# Choosing the biaxial strain in the (0001) plane that gives Co2Pd (CdI2 type) a target maximum zone-centre phonon frequency without LO shift

Suppose we need Co2Pd (CdI2 type) with a maximum zone-centre phonon frequency without LO shift of 255.01 cm⁻¹, within 0.50 cm⁻¹. Which biaxial strain in the (0001) plane achieves this? Calculations with MACE-MPA-0 in MACE will tell. Calculations are available only at the following settings: -3, -2, -1 and 0 %.

The first run, at 0 %, gives 251.40 cm⁻¹. Since the opening run sat at an end of the available settings and fell short of the target, the search can move in one direction only. The next candidate is -1 %, which yields 253.83 cm⁻¹. Continuing in the same direction to -3 % gives 259.60 cm⁻¹. Now the target is bracketed by -3 % and -1 %. A run at -2 % yields 256.52 cm⁻¹. Between the neighbouring settings -2 % and -1 % lies the target, 255.01 cm⁻¹, but neither result is within the tolerance. The search therefore ends without a match. The closest is -1 %, giving 253.83 cm⁻¹. Interpolating in a straight line gives about -1.4 %.